# Finding the biaxial strain in the (010) plane that gives SiSn (Cm) a wanted volume per atom

Here we search for the biaxial strain in the (010) plane that gives SiSn (Cm) a volume per atom of 28.8 Å³, within 0.1 Å³, using PBE in CP2K. Keep in mind that runs can be done at -2, -1, 0, +1 and +2 % and nowhere in between.

A first run at 0 % gives 28.0 Å³.

The current value is too low. Since stretching a crystal usually gives it more volume, we choose +2 %, and the result is 28.8 Å³.

That is close enough to 28.8 Å³, so we stop.